Question: at what biaxial strain in the (001) plane is the minimum direct gap of TiO2 (I4_1/amd) equal to 2.511 eV, within 0.010 eV? Method: PBE calculations with Quantum ESPRESSO. The choice is limited to -1.2, 0, +1.2 and +2.4 %, the only settings at which runs can be made.

A first run at 0 % gives 2.426 eV. We are too low, and a single run says nothing about the direction. So we also run at +2.4 %, which gives 2.307 eV.

A straight line through the last two runs reaches the target at about −1.7 %. The nearest available setting is −1.2 %, which gives 2.512 eV. That is close enough to 2.511 eV, so we stop.